Finding the biaxial strain in the (110) plane that gives SiO2 (I-42d) a chosen band gap

We look for the biaxial strain in the (110) plane that brings the band gap of SiO2 (I-42d) to 9.402 eV, allowing a tolerance of 0.030 eV. The calculations use LMBJ in VASP. We take the structures as relaxed with HSE06, a separate method from the one behind the tabulated values. Calculations are available only at 0, +1.5, +3 and +4.5 %, so the answer has to be one of these settings.

At +4.5 %, the starting point, the result is 8.943 eV. The first run used a setting at the end of the available range, and its result was too low. Only settings on one side therefore remain, and the next to try is +1.5 %, which gives 9.394 eV. This lies within the tolerance, so 9.402 eV counts as reached after two runs in total.